# A crystal with a wanted band gap among crystals that contain phosphorus

Suppose a band gap of 1.662 eV is required, within 0.080 eV. Which of 13 crystals that contain phosphorus provides it? We calculate candidates one at a time, using VASP 6.6.1 with LAK. These values were computed on structures relaxed beforehand with r2SCAN.

The candidates, with their known mean atomic mass, are:

```json
[
  {"candidate": "Al3In2AsP4", "structure": "R3m", "mean atomic mass (u)": 50.9},
  {"candidate": "In4GeP2Te", "structure": "I-42m", "mean atomic mass (u)": 90.2},
  {"candidate": "La2Pd4As3P", "structure": "Amm2", "mean atomic mass (u)": 95.9},
  {"candidate": "Al5InP6", "structure": "Cm", "mean atomic mass (u)": 36.3},
  {"candidate": "TaP", "structure": "wurtzite", "mean atomic mass (u)": 106.0},
  {"candidate": "TaP4", "structure": "P4/mmm", "mean atomic mass (u)": 61.0},
  {"candidate": "Al5GaAs3P3", "structure": "P3m1", "mean atomic mass (u)": 43.5},
  {"candidate": "OsP2", "structure": "Pnnm", "mean atomic mass (u)": 84.1},
  {"candidate": "Si3Sn3P8", "structure": "Pm", "mean atomic mass (u)": 49.2},
  {"candidate": "PdPtPI", "structure": "P3m1", "mean atomic mass (u)": 114.8},
  {"candidate": "GaIn4P5", "structure": "Imm2", "mean atomic mass (u)": 68.4},
  {"candidate": "Ta3Nb5P8", "structure": "P3m1", "mean atomic mass (u)": 78.4},
  {"candidate": "In5As4P", "structure": "Cm", "mean atomic mass (u)": 90.5}
]
```

To guide the choice, we use a trend from earlier results for crystals that contain phosphorus: those with a higher mean atomic mass mostly have a smaller band gap. The first candidate is OsP2, whose band gap comes out as 1.037 eV. Too low, then. Next is GaIn4P5, whose mean atomic mass of 68.4 u is lower, and it yields 1.684 eV. With this crystal the search ends after two runs.